## Determination of the share of Li replaced by Na at which Li (bcc) attains a target volume per atom

For Li (bcc), the share of Li replaced by Na giving a volume per atom of 34.951 Å³, with a tolerance of 0.500 Å³, was searched for. The calculations were carried out at the PBEsol level using VASP. Runs are available at 0, 16.7, 66.7, 83.3 and 100 % only.

The first run, at 0 %, gave 20.104 Å³. A value below the target was obtained in the first run, which used a setting at one end of the range. The search is therefore continued on the one remaining side, with 66.7 %. The result is 30.861 Å³. The last step went in the right direction but not far enough. The next run was therefore made further on, at 83.3 %, and gave 33.549 Å³. The direction of the last step was correct, but a larger change was required. At 100 %, 36.261 Å³ was obtained. Between 83.3 % and 100 %, which are neighbours among the available settings, the target of 34.951 Å³ is passed, but neither of their results falls within the tolerance. The result closest to the target is that of 100 %, with 36.261 Å³. By a straight line between the two results, the target would be reached at about 92 %.